The question now is at which strain along [11-20] under uniaxial stress the mean nearest-neighbour distance of MgTe (wurtzite) reaches 2.7804 Å, to within 0.0009 Å. I answer it with PBEsol calculations in VASP 6.6.1. My calculations are limited to the following settings: -3, -2, -1 and 0 %.

Starting at 0 %, I find 2.7878 Å. The current result is too high. I use the fact that stretching a crystal usually moves its atoms apart, so -2 % is the natural next step. It gives 2.7785 Å.

One result at -2 % and one at 0 % enclose the target. The run at -1 %, between the two, gives 2.7831 Å. The search stops here without success. The results for -2 % and -1 % enclose 2.7804 Å, but both fall outside the tolerance. Of the two, -2 % comes closest with 2.7785 Å. A linear estimate between them gives about -1.6 %.